Choice of the biaxial strain in the (001) plane for a given mean nearest-neighbour distance of ZnCu2GeTe4 (I-42m)

We search for the biaxial strain in the (001) plane that brings the mean nearest-neighbour distance of ZnCu2GeTe4 (I-42m) to 2.5759 Å ± 0.0005 Å. All runs use r2SCAN in VASP. Calculations can be done at -0.5, 0, +0.5 and +1 % only.

The search begins at +0.5 %, which gives 2.5832 Å. The value so far is too high. Since stretching a crystal usually moves its atoms apart, the next setting is -0.5 %. It gives 2.5761 Å. That is close enough to 2.5759 Å. No further runs are needed.